Calculations with PBE in VASP were made one candidate at a time to find which of 13 films that contain copper had an electron affinity of 4.94 eV, with a tolerance of 0.06 eV. Previous calculations supplied the band gap of all candidates, which are set out in the following table.

```
candidate           crystal structure    film  band gap (eV)
AlCuTe2(110)                    I-42d  10.8 Å           0.96
GaCuPCl(11-20)                    R3m   5.8 Å           1.22
InCuSe2(100)                   Pmn2_1   6.2 Å           0.63
AlCuO2(11-20)                P6_3/mmc   4.3 Å           1.30
CuAsS(010)                       Pnma   3.8 Å           0.00
Cu2P2O7(110)                     C2/m   5.2 Å           0.29
GaInCu2O4(11-20)                P-3m1   8.0 Å           0.24
ScCuS2(11-20)                    P3m1   5.6 Å           0.96
LaCuO2(11-20)                    R-3m   3.9 Å           2.32
Cu3Ag2BrCl4(11-20)                R3m   5.9 Å           1.35
TiCu4S4(001)                    I-42m   5.3 Å           0.71
GaCuO2(10-10)                P6_3/mmc  13.1 Å           0.57
AlInCu2Se4(11-20)               P-3m1   9.9 Å           0.57
```

Among films that contain copper, a larger band gap had mostly gone with a smaller electron affinity in earlier results. The choice of candidates followed this trend.

For Cu3Ag2BrCl4(11-20), the first candidate, the electron affinity was 4.17 eV. As the value was below the target, AlCuTe2(110) was calculated next, having a smaller band gap, 0.96 eV. It gave 4.07 eV. Contrary to the rule of thumb, AlCuTe2(110) gave a value further from the target. The band gap was thus not the only factor, and the search continued. Since the result was too low, the search moved to GaCuO2(10-10), a crystal with a smaller band gap of 0.57 eV. Its value was 4.53 eV. By a linear estimate through the last two results, the target lay at a band gap of about 0.22 eV. Of those not yet calculated, GaInCu2O4(11-20), at 0.24 eV, came closest. It gave 4.42 eV. The calculation for GaInCu2O4(11-20) went against the rule of thumb and led away from the target. Evidently more than the band gap mattered. The search went on. As the value was below the target, CuAsS(010) was calculated next, having a smaller band gap, 0.00 eV. It gave 4.92 eV. The crystal examined last was accordingly the one being looked for.